Finding the strain along [1-100] under uniaxial stress that gives AlGa2BAs4 (P3m1) a chosen density

We seek the strain along [1-100] under uniaxial stress at which AlGa2BAs4 (P3m1) has a density of 4.832 g/cm³, to within 0.005 g/cm³, and we use GFN1-xTB in tblite to find it. Our calculations admit no settings other than -4.5, -3, -1.5 and 0 %.

We start the search at 0 %, which gives 4.803 g/cm³.

The value so far is too low. Since stretching a crystal usually lowers its density, the next run moves to −1.5 %, which gives 4.833 g/cm³.

At −1.5 % the result, 4.833 g/cm³, matches 4.832 g/cm³ within the tolerance. This ends the search.

Interpolation places the setting for exactly 4.832 g/cm³ at about −1.45 %.